## Setting the band gap of YAlO3 (R32) by means of the strain along [1-100] under uniaxial stress

At what strain along [1-100] under uniaxial stress does the band gap of YAlO3 (R32) come to 4.089 eV, within 0.010 eV? Calculations with PBE in CP2K 2026.2 provide the answer. The geometry of each crystal comes from a prior relaxation with PBEsol. Only a fixed set of settings could be run, namely -1.2, 0, +1.2 and +2.4 %.

My first calculation was made at 0 % and gave 4.254 eV.

The value was too high. Since one run alone does not indicate the direction, a second run followed at -1.2 %, giving 4.322 eV.

A straight line through the last two runs reaches the target at about +2.9 %. The nearest available setting is +2.4 %, and it gave 4.091 eV.

This is within the tolerance, so the search ended there after three runs.